### Tuning the band gap of ZnAl2O4 (spinel) by biaxial strain in the (001) plane

To establish the biaxial strain in the (001) plane that gives ZnAl2O4 (spinel) a band gap of 4.13 eV, within 0.02 eV, a series of PBEsol+U calculations is run in VASP. The underlying structures are those obtained from an earlier relaxation with r2SCAN. Calculations are available only at -2.4, -1.2, 0, +1.2 and +2.4 %.

Starting at 0 %, the calculation gives 4.30 eV. The value lies above the target, but with only one point the direction in which to proceed is undetermined. A run at -2.4 % gives 4.46 eV. A straight line through the two most recent results suggests the target near +2.5 %. The closest available setting is at +2.4 %, and there the value is 4.12 eV. The result meets the target of 4.13 eV within the tolerance, so the search stops after three runs.